## Selecting one of the crystals that contain indium by its effective electron mass

Among 13 crystals that contain indium, I searched for one whose effective electron mass equals 0.28 mₑ to within 0.01 mₑ, using LDA calculations in CP2K 2026.2, one candidate at a time. The band gap of each candidate is known from earlier calculations and is listed below.

| candidate | band gap (eV) |
|---|---|
| ScInN2 (Pmc2_1) | 1.82 |
| GaIn2BN4 (Pm) | 0.81 |
| AlIn3As2P2 (Cm) | 0.49 |
| Sc3Ga2InN6 (P3m1) | 1.33 |
| Ga2In2AsP3 (Pmm2) | 0.49 |
| InF3 (ReO3 type) | 3.67 |
| ScIn3O6 (Cm) | 1.81 |
| Al3In2BN6 (Cm) | 1.83 |
| GaIn3Se2S2 (P3m1) | 0.34 |
| KInSe2 (I4/mcm) | 1.62 |
| YScIn2N4 (P3m1) | 0.83 |
| AlGa2In2P5 (R3m) | 0.82 |
| YInAg2S4 (I-4) | 1.25 |

I picked the next candidate using a trend seen in earlier results for crystals that contain indium, where those with a larger band gap mostly also have a larger effective electron mass.

Starting with InF3, I obtain 0.41 mₑ. To bring the result down, I turned to Al3In2BN6, which has a smaller band gap of 1.83 eV. Its result is 0.29 mₑ. The calculation for Al3In2BN6 gives 0.29 mₑ, which meets the target of 0.28 mₑ.